Calculations with PBE+U, run in the unnamed plane-wave code, are used to find the share of Co replaced by In that gives LiCoO2 (R-3m) a lattice parameter a of 2.96 Å within 0.02 Å. The runs are restricted to the settings 0, 33.3, 66.7 and 100 %. Intermediate values cannot be computed.

At 66.7 %, the first calculation yields 3.10 Å. The result exceeds the target. To find which way to go, a further run is made at 100 %, which gives 3.21 Å. Drawing a straight line through the last two results places the target at about 24 %. The run is made at 33.3 %, the nearest setting, and gives 2.97 Å. The result lies within the tolerance of the target value, so the search is complete after three runs.